Among 8 films that contain indium, one is sought whose ionisation energy equals 4.22 eV, to within 0.02 eV. Candidates are calculated one after another with PBE+D3, using Quantum ESPRESSO 7.5. The crystal structures used in these calculations had previously been relaxed with PBEsol. The band gaps of the candidates are known from previous calculations and are given below.

| candidate | crystal structure | film | band gap (eV) |
|---|---|---|---|
| AlInO3(11-20) | R3m | 9.7 Å | 1.410 |
| InP(110) | – | 8 Å, P at the surface | 1.325 |
| In2AsP(110) | – | 8 Å, As at the surface | 1.147 |
| GaInSb2(11-20) | P3m1 | 8.9 Å | 0.942 |
| InAs(110) | zinc blende | 10.8 Å | 0.662 |
| In2AsN(11-20) | P3m1 | 7.7 Å | 0.400 |
| In2SbP(110) | – | 8 Å, Sb at the surface | 0.504 |
| In2PN(110) | – | 8 Å, N at the surface | 0.217 |

Prior results for films that contain indium suggest that the ionisation energy is mostly higher where the band gap is larger, and the search makes use of this relation. Starting with In2AsP(110), the calculated ionisation energy amounts to 4.91 eV. Since the value exceeds the target, the search turns to a crystal with a smaller band gap, namely In2SbP(110) (0.504 eV). The result is 4.21 eV. With this value the search is complete, as this crystal meets the requirement.